This section searches 15 crystals that contain thallium for one with a mean nearest-neighbour distance of 1.91 Å within 0.05 Å. Each candidate's mean nearest-neighbour distance is calculated in turn with PBEsol, using VASP. The mean atomic mass is already known for every candidate and is listed below.

| candidate | mean atomic mass (u) |
|---|---|
| Tl2PbSe3 (C2/m) | 142.15 |
| NaTlSb2Te4 (C2/m) | 122.66 |
| TlH3 (ReO3 type) | 51.85 |
| ScTlAg2S4 (I-4) | 74.16 |
| Mg4TlSb (R-3m) | 70.56 |
| Mg4Tl3Ag (Im-3m) | 102.28 |
| YTlSe2 (R-3m) | 112.81 |
| Cr2Tl (I4/mmm) | 102.79 |
| TlBiTeSe (C2/m) | 154.98 |
| In3TlAs4 (P3m1) | 106.07 |
| NaTlO2 (R-3m) | 64.84 |
| YTlTe2 (R-3m) | 137.12 |
| ZrAlTlAs2 (P-4m2) | 94.49 |
| TlCu7O4 (C2/m) | 59.43 |
| TlAgS (Pnma) | 114.77 |

In earlier work on crystals that contain thallium, those with a higher mean atomic mass were mostly found to have a larger mean nearest-neighbour distance. Candidates are picked with this in mind.

1. The first candidate is ZrAlTlAs2, whose mean nearest-neighbour distance comes out at 2.74 Å.
2. Since the result is above the target, TlCu7O4 is chosen next for its lower mean atomic mass of 59.43 u. Its result is 1.89 Å.

The search stops at TlCu7O4, whose value of 1.89 Å meets the target of 1.91 Å. In all, two runs were needed.